## Finding a crystal with the wanted band gap among crystals that contain oxygen

Goal: find which of 14 crystals that contain oxygen comes to a band gap of 1.41 eV, within 0.10 eV. I ran PBEsol in VASP, one candidate after another. Earlier calculations already give the mean nearest-neighbour distance for all candidates. Here they are:

| candidate | structure | mean nearest-neighbour distance (Å) |
|---|---|---|
| KLuSn2O6 | P4/mmm | 2.1605 |
| Sc2AlGa4InO12 | P1 | 1.8806 |
| K2SiO3 | Cmcm | 2.0444 |
| YV2AlO8 | I-4 | 1.7994 |
| Li4PbO4 | Cmcm | 1.9603 |
| Mg3Cu2O5 | R-3m | 2.0962 |
| KNbO3 | P4mm | 2.0968 |
| AlCuSO | P2/m | 2.0259 |
| TaPSe2O2 | Pm | 2.0845 |
| KNbO2 | P6_3/mmc | 2.2574 |
| Au2SeO2 | I4/mmm | 2.3565 |
| Cs2CuAuO2 | C2/m | 2.2456 |
| NaFeO2 | R-3m | 2.1264 |
| Ba3VRhO7 | I4mm | 2.1308 |

For crystals that contain oxygen, earlier results point to a pattern: a larger mean nearest-neighbour distance usually comes with a smaller band gap. That is what I went by here.

I started with NaFeO2, which gives 0.00 eV.

Since the result is below the target, I picked Li4PbO4, with a smaller mean nearest-neighbour distance of 1.9603 Å. Its result is 1.48 eV.

The result for Li4PbO4 is 1.48 eV, close enough to 1.41 eV. Done after two runs.